Goal: the thickness of a film with (010) faces that brings the ionisation energy of Hg4TeSeS2 (Cm) to 5.340 eV, within 0.004 eV. Each run is a calculation with PBEsol in VASP. For reference, the settings that can be run are 4.3, 6.5, 8.6 and 10.8 Å. Values in between cannot be computed directly.

Starting at 6.5 Å, the calculation gives 5.307 eV. That is lower than wanted. A second run at 10.8 Å, to find the direction, gives 5.255 eV. This made things worse, so I switch to the other side and run at 4.3 Å, which gives 5.340 eV. The target of 5.340 eV is now met within the tolerance, so the search ends after three runs.